# Finding the biaxial strain in the (001) plane that gives SiGeSn2 (P-4m2) a chosen density

The question is at which biaxial strain in the (001) plane the density of SiGeSn2 (P-4m2) reaches 4.904 g/cm³. A tolerance of 0.008 g/cm³ is allowed. Calculations with SevenNet-l3i5 in SevenNet answer it. We can run the calculation at 0, +1.2, +2.4 and +3.6 %, and at no other setting.

The search begins at 0 %. This gives 5.009 g/cm³. The value so far is too high. We know that stretching a crystal usually lowers its density. The next setting is therefore +2.4 %. It gives 4.901 g/cm³. This is within the tolerance. The search ends. For exactly 4.904 g/cm³, interpolation gives a setting of about +2.33 %.